**Screening crystals of space group Pm that contain sulfur for a given effective hole mass**

The aim was to find, among 11 crystals of space group Pm that contain sulfur, a crystal whose effective hole mass is 0.168 mₑ to within 0.010 mₑ. Each candidate was calculated separately using LDA in VASP 6.6.1.

Earlier calculations provide the band gap for every candidate, as shown in the following table.

| candidate | band gap (eV) |
|---|---|
| Zn8Cd2TeSe4S5 | 0.86 |
| Zn8Cd2Te3Se4S3 | 0.54 |
| MgZnCd4SeS5 | 1.25 |
| MgZnCd4Se5S | 0.80 |
| Zn3BeCd4S8 | 1.51 |
| Cd8Se7S | 0.51 |
| Mg3ZnCd4S8 | 1.72 |
| MgZn3Se3S | 1.55 |
| MgZnCd4Se3S3 | 0.97 |
| Mg3Zn5S8 | 2.35 |
| Zn5Cd2HgS8 | 1.14 |

For crystals of space group Pm that contain sulfur, previous results indicate that the band gap and the effective hole mass tend to rise together: where the band gap is larger, the effective hole mass is mostly larger as well. This informs the order of candidates.

For the first candidate, Mg3Zn5S8, the effective hole mass comes out as 0.473 mₑ.

That is too high, so the next candidate should have a smaller band gap: Zn8Cd2Te3Se4S3, at 0.54 eV. It gave 0.327 mₑ.

Since the result is above the target, I chose a crystal with a smaller band gap, namely Cd8Se7S (0.51 eV), which gave 0.165 mₑ.

That matches the target of 0.168 mₑ, so this crystal is the one looked for.